Goal: a minimum direct gap of 1.0 eV, within 0.1 eV, among 12 crystals that contain silicon. Method optB88-vdW, program CP2K 2026.2, one crystal per run.

Mean atomic mass is available for every candidate:

```
candidate         mean atomic mass (u)
Si2SnO6 (C2)                        30
HfSiGeN4 (Cm)                       48
TiSi3O8 (C2/m)                      22
Si7Ge4Sn3 (Cm)                      60
SiS2 (CdI2 type)                    31
SiC3 (R3m)                          16
Si3Pb2C5 (P3m1)                     56
Si3SnO8 (C2/m)                      28
SiC (wurtzite)                      20
Zn2SiGeP4 (I-4)                     44
Si2GeN4 (P2_1/m)                    26
SiC (R-3m)                          20
```

Guide for the search: in earlier results for crystals that contain silicon, minimum direct gap mostly falls as mean atomic mass rises, a higher mean atomic mass going with a smaller minimum direct gap.

Start with SiC (R-3m): 2.2 eV. Above target. The next candidate, SiS2, has a higher mean atomic mass of 31 u and returns 2.1 eV. Above target, so higher mean atomic mass next: Zn2SiGeP4, mean atomic mass 44 u, gives 1.5 eV. Estimate by straight line: mean atomic mass ≈ 55 u. Next Si3Pb2C5 (56 u): 1.0 eV. That meets the target of 1.0 eV, so this crystal is the one looked for. Stopped after four runs.